The aim of this search is the biaxial strain in the (0001) plane that brings the volume per atom of SiGe (P3m1) to 21.94 Å³ within 0.08 Å³. All runs use HSE06 in the unnamed code. Runs are possible only at 0, +1.5, +3 and +4.5 %, so the answer has to come from these settings.

My first calculation was at 0 %. The result is 21.38 Å³. The value so far was too low. Since stretching a crystal usually gives it more volume, I moved to +1.5 %, on the side this points to, and obtained 21.92 Å³. Since this is within the tolerance, no further runs were needed.